## Which share of Te replaced by P gives LaTe (rock salt) the density we want?

For LaTe (rock salt), which share of Te replaced by P gives a density of 5.19 g/cm³, within 0.08 g/cm³? I find out by running PET-OMAD-S calculations in UPET. Keep in mind that the calculations cover just 0, 25, 50, 75 and 100 %. Values in between were not computed.

My first run, at 0 %, gives 6.79 g/cm³. Too high on the first run, at a setting that cannot be pushed further: so the remaining candidates all lie on one side. The next run uses 25 % and gives 6.46 g/cm³. Still not far enough, although the direction is right. The run at 50 % gives 6.07 g/cm³. The direction is right but the step was not large enough. I continue to 75 % and obtain 5.65 g/cm³. I moved in the right direction but fell short, so the next run is at 100 %, further on. It gives 5.24 g/cm³. That is close enough to 5.19 g/cm³, and the search ends.

All runs from this section appear in the table below, in the same order as I made them.

```json
[
  {"share replaced (%)": 0, "density (g/cm³)": 6.79},
  {"share replaced (%)": 25, "density (g/cm³)": 6.46},
  {"share replaced (%)": 50, "density (g/cm³)": 6.07},
  {"share replaced (%)": 75, "density (g/cm³)": 5.65},
  {"share replaced (%)": 100, "density (g/cm³)": 5.24}
]
```